Identifying a crystal with a specified volume per atom among crystals of space group Immm that contain oxygen

We looked for a volume per atom of 10.3 Å³, within 0.1 Å³, among 12 crystals of space group Immm that contain oxygen. One candidate at a time was calculated with SevenNet-0+D3(BJ) in SevenNet.

The mean atomic mass of each candidate is already known and is listed below.

| candidate | mean atomic mass (u) |
|---|---|
| HfTi2SiO8 | 35.9 |
| Hf2TiSnO8 | 54.3 |
| Mg4ZnO5 | 24.3 |
| Mg3Zn2O5 | 28.4 |
| Li2CuO2 | 21.9 |
| Hf2SiSnO8 | 52.6 |
| HfSiGe2O8 | 40.0 |
| Hf2GeSnO8 | 56.4 |
| Mg2ZnO3 | 27.0 |
| Zr2HfSiO8 | 43.1 |
| Mg4CdO5 | 29.0 |
| SiGeO4 | 27.5 |

The search is guided by a trend seen in earlier results for crystals of space group Immm that contain oxygen. In these, a higher mean atomic mass is mostly accompanied by a larger volume per atom. The first candidate was Mg2ZnO3, with a volume per atom of 9.5 Å³. The last result fell short of the target. We therefore moved to a higher mean atomic mass and calculated HfTi2SiO8 (35.9 u), obtaining 10.3 Å³. The search ended with HfTi2SiO8, which gave 10.3 Å³ and met the target of 10.3 Å³.